Finding the pressure that gives ScInN2 (P3m1) a target density

At which pressure does the density of ScInN2 (P3m1) come to 5.386 g/cm³, within 0.030 g/cm³? Calculations with LDA in CP2K 2026.2 answer the question. The data set contains runs at 0, 3, 6, 9 and 12 GPa only.

The first run, at 6 GPa, gives 5.610 g/cm³. The current value is too high, and pressure raises the density. The search therefore continues with 3 GPa, where it finds 5.500 g/cm³.

A straight line through the two latest runs hits the target at roughly -0.1 GPa. At 0 GPa, the nearest available setting, the result is 5.390 g/cm³. With this result inside the tolerance, the search is complete.